We look for the biaxial strain in the (001) plane at which the density of SnS (Cmcm) equals 4.94 g/cm³, allowing a tolerance of 0.02 g/cm³. The answer comes from calculations with HSE06 in VASP. Keep in mind that runs exist only for 0, +1, +2 and +3 %, so the answer must be one of these settings.

At 0 %, the starting point, the result is 5.12 g/cm³. Because stretching a crystal usually lowers its density, a result that is too high tells us which side to search on. The next run uses +1 % and gives 5.04 g/cm³. A linear estimate from the last two results puts the target near +2.2 %. We run the closest available setting, +2 %, and obtain 4.97 g/cm³. The value came closer to the target but did not reach it, so the next run is at +3 %, further along. The result is 4.89 g/cm³. For this case no setting is good enough. The target of 4.94 g/cm³ lies between the results for +2 % and +3 %, neighbours in the list of settings, and both miss it by more than the tolerance. +2 % comes closest, at 4.97 g/cm³, and a straight line through the two results meets the target at about +2.4 %.

The complete set of runs described here is given in the table that follows, in chronological order.

```
strain (%)  density (g/cm³)
0                      5.12
1                      5.04
2                      4.97
3                      4.89
```